### Formation energy across crystals of four elements: looking for a match

I am searching 16 crystals of four elements for a formation energy of -1.0083 eV/atom, within 0.0800 eV/atom, calculating one candidate at a time with PBE in the unnamed code. The table below gives the mean atomic mass of each candidate, which I already had.

| candidate | mean atomic mass (u) |
|---|---|
| FeAuSeO (P4/nmm) | 86.95 |
| HfTa4NbN6 (Cm) | 89.94 |
| Ba2ZnMoO6 (Fm-3m) | 53.20 |
| Sr2MgReS6 (Fm-3m) | 57.81 |
| YNbBe2Ge2 (P-3m1) | 57.52 |
| TiTaMn2O6 (R3) | 43.47 |
| WMoSi3Ge (Amm2) | 72.78 |
| TiTa2NbN4 (R3m) | 69.84 |
| Si4Ge3CO16 (C2) | 24.93 |
| GaNi6SnP (P-6) | 63.51 |
| TiCo2WO8 (Amm2) | 39.80 |
| LiH2ClO (Cmcm) | 12.08 |
| SrLi2Ta2S7 (I4/mmm) | 57.32 |
| LiOsSn2O6 (Fm-3m) | 53.06 |
| RbKDy2S4 (C2/m) | 72.23 |
| NaLuAg8Sb4 (C2/m) | 110.57 |

I go by a trend among crystals of four elements: a higher mean atomic mass usually comes with a higher formation energy.

I started with FeAuSeO and got -0.2531 eV/atom.

Above target. Next candidate: GaNi6SnP, mean atomic mass 63.51 u, which is lower. It gives -0.3417 eV/atom.

To bring the value down I chose TiCo2WO8, whose mean atomic mass of 39.80 u is lower. Its result is -1.6686 eV/atom.

The linear estimate from the last two results is a mean atomic mass of about 51.60 u. The closest remaining candidate is LiOsSn2O6, at 53.06 u, which gives -1.1327 eV/atom.

By a straight line through the last two points, the target lies at a mean atomic mass of about 56.14 u. Of the candidates left, SrLi2Ta2S7 is closest with 57.32 u. It gives -1.1388 eV/atom.

With SrLi2Ta2S7 the result got further from the target, so the mean atomic mass alone does not decide it. To bring the value up I chose Sr2MgReS6, whose mean atomic mass of 57.81 u is higher. Its result is -0.9892 eV/atom.

This is within tolerance, so the search ends here after six runs.